This entry searches 10 crystals that contain niobium for one with a density of states near the Fermi level of 0.62 states/eV per atom, allowing 0.05 states/eV per atom. I calculate candidates in turn with revPBE, using FLEUR. These calculations start from structures relaxed earlier with r2SCAN.

The candidates and their known mean atomic masses are:

| candidate | structure | mean atomic mass (u) |
|---|---|---|
| NbN | P6_3/mmc | 53 |
| Nb3Sn | Pm-3n | 99 |
| NbGe2 | P6_222 | 79 |
| TiNb2MoN4 | P3m1 | 48 |
| NbGe2 | I4/mmm | 79 |
| Nb3Mo4 | C2/m | 95 |
| Nb3Ga | Pm-3n | 87 |
| TaNbWMoN4 | Pmm2 | 76 |
| NbAs | P6_3/mmc | 84 |
| Nb3In | Pm-3n | 98 |

For crystals that contain niobium, earlier results suggest that a higher mean atomic mass mostly goes with a higher density of states near the Fermi level, and the choice of candidates follows this.

I start with TiNb2MoN4, which gives 0.40 states/eV per atom. Since the value is too low, a higher mean atomic mass is needed. NbN has 53 u and gives 0.64 states/eV per atom. So this is the crystal that fits the target of 0.62 states/eV per atom. The search ends after two runs.